At which share of O replaced by N does the lattice parameter a of TiW2MoO8 (Cm) reach 10.095 Å, within 0.030 Å? Calculations with PBEsol in the unnamed plane-wave code answer this. The choice of setting is limited to 0, 4.17, 6.25 and 12.5 %.

The calculation at 0 % comes first. It gives 9.457 Å.

Run one used an end setting and came out too low. That leaves settings on one side only. Next is 4.17 %, which gives 9.501 Å.

The last step helped, but more is needed. So the next run is at 6.25 %. It gives 9.651 Å.

A straight line through the last two runs reaches the target at about 12.4 %. The nearest available setting is 12.5 %. It gives 10.096 Å.

That is close enough. The search took four runs.